Runs with PBE in Quantum ESPRESSO search for the strain along [001] under uniaxial stress that brings the volume per atom of Sc2PbS4 (Pnma) to 22.104 Å³, within 0.010 Å³. At 0, +1, +2 and +3 % a run is possible, and at no other setting.

At 0 %, the first result is 21.863 Å³.

The value so far is too low. Since stretching a crystal usually gives it more volume, the next setting is +2 %. It gives 22.009 Å³.

A straight line through the last two runs reaches the target near +3.3 %. The nearest available setting is +3 %, which gives 22.102 Å³.

Close enough to 22.104 Å³. The search stops after three runs.